The aim is to find, among 9 crystals that contain yttrium, one with an effective hole mass of 1.35 mₑ, within 0.05 mₑ. Candidates are calculated one by one with revTPSS in VASP 6.6.1. The structures used here come from an earlier relaxation with PBEsol.

From earlier calculations, the minimum direct gap values are as follows.

```json
[
  {"candidate": "YAlN2", "structure": "C2/m", "minimum direct gap (eV)": 1.93},
  {"candidate": "YSc2GaN4", "structure": "Cm", "minimum direct gap (eV)": 0.68},
  {"candidate": "YAlGa2N4", "structure": "P-42m", "minimum direct gap (eV)": 2.12},
  {"candidate": "LiYSe2", "structure": "R-3m", "minimum direct gap (eV)": 2.73},
  {"candidate": "YAlN2", "structure": "P3m1", "minimum direct gap (eV)": 2.42},
  {"candidate": "La3Y3TaNbO14", "structure": "P1", "minimum direct gap (eV)": 3.37},
  {"candidate": "YAlGa2N4", "structure": "Pm", "minimum direct gap (eV)": 1.79},
  {"candidate": "Y2GaInN4", "structure": "R3m", "minimum direct gap (eV)": 1.24},
  {"candidate": "Y3TaO7", "structure": "C222_1", "minimum direct gap (eV)": 3.90}
]
```

Earlier results for crystals that contain yttrium show that those with a larger minimum direct gap mostly have a larger effective hole mass. This guides the choice.

1. The search starts with La3Y3TaNbO14, which gives 1.90 mₑ.
2. To bring the value down, YAlN2 (P3m1) is taken next, with a smaller minimum direct gap of 2.42 eV. It gives 1.86 mₑ.
3. The value is above the target, so YAlGa2N4 (Pm) comes next. Its minimum direct gap, 1.79 eV, is smaller, and its result is 1.74 mₑ.
4. This is too high, so the next candidate has a smaller minimum direct gap: Y2GaInN4, with 1.24 eV. It gives 0.63 mₑ.

The search stops here with no match. For the minimum direct gap, the results so far and the search rule give a range of 1.24 eV to 1.79 eV, which contains no untried candidate. In total, four runs were made, and the closest was YAlGa2N4 (Pm) with 1.74 mₑ.